Target density: a search among crystals with the zinc-blende structure

The question is which of 11 crystals with the zinc-blende structure has a density of 3.067 g/cm³, within 0.100 g/cm³. We calculate the density one candidate at a time with BLYP+D3(BJ) in VASP 6.6.1. The table gives the mean atomic mass of each candidate, which is known in advance.

| candidate | mean atomic mass (u) |
|---|---|
| GaAs | 72 |
| GaP | 50 |
| HgS | 116 |
| CdS | 72 |
| InAs | 95 |
| GaSb | 96 |
| GaN | 42 |
| CaSe | 60 |
| CuI | 95 |
| BAs | 43 |
| BP | 21 |

Within crystals with the zinc-blende structure, the density is mostly higher when the mean atomic mass is higher, based on earlier results. We lean on that here.

1. First up is GaP, with a density of 4.121 g/cm³.
2. Since the value is too high, we try BP, which has a lower mean atomic mass of 21 u. Result: 3.038 g/cm³.

So this is the one, and the search ends here.